The goal is a lattice parameter a of 3.6071 Å for BN (zinc blende), within 0.0009 Å. We vary the pressure and calculate each setting with r2SCAN in VASP 6.6.1. Only 0, 2, 4 and 6 GPa are available as settings for the runs.

We begin with 6 GPa, which gives 3.5953 Å. The current value is too low. Physics tells us that pressure usually shortens the lattice parameters. On that basis we pick 2 GPa next and get 3.6072 Å. With this result inside the tolerance, the search is complete.